The volume per atom of K2Te (antifluorite) as we varied the biaxial strain in the (001) plane

What we set out to find was the biaxial strain in the (001) plane that brought the volume per atom of K2Te (antifluorite) to 43.22 Å³ within 0.10 Å³, using PBEsol calculations in Quantum ESPRESSO. Only the settings -2, -1, 0, +1 and +2 % are admissible for the calculations.

At 0 %, the starting point, the calculation gave 43.69 Å³.

At this point the value was too high. We knew that stretching a crystal usually gives it more volume, so we moved to −2 %, which gave 42.66 Å³.

We drew a straight line through the last two points, which hit the target near −0.9 %. We ran at −1 %, the closest setting we had, and got 43.17 Å³.

That was within the tolerance, so we stopped there.